My goal was to find, among 11 crystals that contain zinc, one whose mean nearest-neighbour distance comes to 2.41 Å within 0.03 Å. I ran SevenNet-0 calculations in SevenNet 0.13.0 for one candidate at a time. The mean atomic mass is already known for every candidate, and I list it below.

```
candidate            mean atomic mass (u)
Na2MnZnAs2 (P-4m2)                  52.69
Zn4Te3Se (Pm-3m)                    90.41
ZnCr2Se4 (spinel)                   69.32
Ca2MgZn3O6 (R3)                     33.05
Nb2ZnSe6 (P4_2/mnm)                 80.56
ZnCdSe2 (P3m1)                      83.93
ZnPdO2 (Pmna)                       50.95
CdZnS2 (Pm)                         60.48
ZnS (rock salt)                     48.72
Ca3ZnCu2O6 (P2/m)                   34.06
Zn2SeS (Pmc2_1)                     60.45
```

Earlier results for crystals that contain zinc show that those with a higher mean atomic mass mostly have a larger mean nearest-neighbour distance, so I used that to guide my choice.

First up was Ca2MgZn3O6, at 2.03 Å. As the last result was too low, the search moved to a higher mean atomic mass and took Zn2SeS (60.45 u), giving 2.40 Å. So this one fits, and I did not need to look further.